# Finding a crystal with a chosen transverse speed of sound among crystals of space group P4/mmm that contain nitrogen

The task is to find, among 13 crystals of space group P4/mmm that contain nitrogen, a crystal with a transverse speed of sound of 3.65 km/s, to within 0.07 km/s. Each candidate is calculated separately with MACE-MPA-0 in MACE 0.3.16.

We start from what is known. The following table lists the mean atomic mass of each candidate.

```
candidate  mean atomic mass (u)
HfCrN2                    64.62
LaMgNO                    48.31
DyYN2                     69.86
ZrTiN2                    41.78
LiAu2N                   103.72
HfCrCN                    64.13
ZrCrN2                    42.81
Sc2PN                     33.72
Hf3NbN4                   85.55
ScAlN2                    24.99
YInN2                     57.94
La2PN                     80.70
LuInN2                    79.45
```

We can make use of earlier results for crystals of space group P4/mmm that contain nitrogen. In those, the mean atomic mass and the transverse speed of sound mostly move in opposite directions, so a higher mean atomic mass points to a lower transverse speed of sound. The search opens with Sc2PN, whose transverse speed of sound turns out to be 4.88 km/s. Too high. To bring the value down, we move to a higher mean atomic mass. The next candidate is YInN2 with 57.94 u, and it gives 3.65 km/s. We are now within the tolerance, so this is the crystal the search was meant to find.